### Biaxial strain in the (0001) plane required for a target volume per atom in Cu2AgSn (P-6m2)

For Cu2AgSn (P-6m2), the biaxial strain in the (0001) plane giving a volume per atom of 17.042 Å³, within 0.020 Å³, is located through PET-OMAD-S calculations in UPET. Calculations can be set up at -1.6, -0.8, 0, +0.8 and +1.6 % and at no other settings.

The first run, at -0.8 %, gives 17.150 Å³.

The value is too high. Since stretching a crystal usually gives it more volume, the next run uses -1.6 %, which gives 17.035 Å³. The result lies within the tolerance, and no further runs are needed.